### Locating a chosen surface energy within films with (11-20) faces

Which of 13 films with (11-20) faces has a surface energy of 0.28 J/m², within 0.07 J/m²? To answer this, I calculated the surface energy of one candidate after another with PET-OMAD-S+D3(BJ) in UPET. From earlier calculations, I have the following values of mean nearest-neighbour distance for the candidates.

```
candidate	crystal structure	film	mean nearest-neighbour distance (Å)
Al3Ga2As3P2(11-20)	R3m	7.9 Å	2.3748
ZnCdSe2(11-20)	R3m	8.1 Å	2.4397
MgGeSe3(11-20)	R3c	6.6 Å	2.3868
GaInN2(11-20)	R-3m	7.9 Å	2.0854
MgZnSeS(11-20)	R3m	8.0 Å	2.3286
Al2InP3(11-20)	P3m1	5.9 Å	2.3598
GaInO3(11-20)	R3c	10.5 Å	1.9478
MgTe(11-20)	wurtzite	9.2 Å	2.7250
ScGaN2(11-20)	P3m1	8.4 Å	1.9369
Hg3TeS2(11-20)	P3m1	8.5 Å	2.5191
YScInN3(11-20)	P3m1	5.0 Å	2.1592
Al2PN(11-20)	P3m1	6.9 Å	1.9610
Al2Ga3P5(11-20)	R3m	7.7 Å	2.3196
```

Earlier results for films with (11-20) faces show that those with a larger mean nearest-neighbour distance mostly have a lower surface energy. I used this to guide the choice of the next candidate. Starting with Al2Ga3P5(11-20), I obtain 1.22 J/m². To bring the result down, I turned to Hg3TeS2(11-20), which has a larger mean nearest-neighbour distance of 2.5191 Å. Its result is 0.35 J/m². With this result, the crystal meets the target value 0.28 J/m², and no further candidates were needed.